At which share of Se replaced by S does the formation energy of Ga2TeSe2 (I4_1md) reach -0.682 eV/atom, within 0.004 eV/atom? We answer this with calculations using r2SCAN in VASP 6.6.1. The available settings are 0, 25, 50, 75 and 100 %, and runs can only be done at these values.

At 25 %, the first calculation gives -0.640 eV/atom. This value is above the target. With only one run, we cannot yet tell which direction helps, so we try 0 % next and get -0.619 eV/atom. A straight line through the last two runs reaches the target at about 75 %. The nearest setting available is 75 %, and it gives -0.681 eV/atom. Good, that lies within the tolerance of the target value. The search ends here.

To sum up, this table shows each run we made, in the same order as in the text.

```
share replaced (%)  formation energy (eV/atom)
25                                      -0.640
0                                       -0.619
75                                      -0.681
```